## Adjustment of biaxial strain in the (001) plane to meet a mean nearest-neighbour distance specification for AlGaAg2S4 (I-4)

To find the biaxial strain in the (001) plane that brings the mean nearest-neighbour distance of AlGaAg2S4 (I-4) to 2.338 Å (within 0.001 Å), a series of PET-OMAD-S calculations was run in UPET. Only the following settings can be checked: 0, +0.8, +1.6 and +2.4 %.

At 0 %, the starting point, the result is 2.328 Å. The value so far is too low. Since stretching a crystal usually moves its atoms apart, the next run moves to +0.8 %, which gives 2.332 Å. Not far enough yet. At +2.4 %, one step further, the result is 2.338 Å. The result meets the target (2.338 Å) within tolerance. Search complete.